Which biaxial strain in the (0001) plane brings the density of Ga3Sb2As (P3m1) to 5.118 g/cm³ within 0.010 g/cm³? Runs with PBE+D3 in CP2K answer this. The search is limited to 0, +1, +2 and +3 %. Runs at other settings are not possible.

A first calculation at 0 % returns 5.279 g/cm³.

The current value is too high, and stretching a crystal usually lowers its density. We therefore try +2 % and get 5.122 g/cm³.

This lies within the tolerance of the target. The search took two runs.